Among 9 films that contain scandium, I searched for an ionisation energy of 7.1 eV within 0.1 eV, running PBE in CP2K 2026.2 for one candidate at a time. The input structures are PBEsol-relaxed.

Each candidate already has a calculated band gap from earlier work. These are the values:

\begin{tabular}{lrrr}
\hline
candidate & crystal structure & film & band gap (eV) \\
\hline
Sc2AlIn2N5(100) & – & 9 Å, Al at the surface & 0.2 \\
Sc5InN6(100) & C2/m & 9.5 Å & 0.6 \\
Sc2O3(0001) & P-3m1 & 11.1 Å & 3.9 \\
LaScO3(001) & Pnma & 11.3 Å & 3.7 \\
Sc5Al5In10P4N16(010) & – & 8 Å, P at the surface & 1.2 \\
Y2Sc3N5(100) & – & 10 Å, Y at the surface & 0.3 \\
YScInN3(110) & I4mm & 9.4 Å & 0.9 \\
ScNbO4(100) & Pmn2\_1 & 10.2 Å & 2.6 \\
ScGaO3(100) & C2/m & 18.8 Å & 3.6 \\
\hline
\end{tabular}

Among films that contain scandium, a larger band gap has mostly gone with a higher ionisation energy in earlier results, so the search uses that.

First candidate: YScInN3(110), with an ionisation energy of 3.7 eV. That is below target. Next is Sc2O3(0001), with a larger band gap of 3.9 eV. Result: 7.1 eV. This crystal meets the target within the tolerance. Total: two runs.